At which biaxial strain in the (001) plane does Mg2ZnO3 (I4/mmm) reach a density of 4.735 g/cm³, within 0.010 g/cm³? We answer that by running rigid-ion Morse calculations in LAMMPS. We can only run it at -1.6, -0.8, 0, +0.8 and +1.6 %, so those are the settings to pick from.

Starting at 0 %, we get 4.785 g/cm³. We know that stretching a crystal usually lowers its density. With the current value too high, the sensible next step is +1.6 %, and that gives 4.687 g/cm³. A straight line through the last two runs hits the target at about +0.82 %. The nearest setting we can use is +0.8 %, which gives 4.736 g/cm³. So we're within the tolerance, and that ends the search.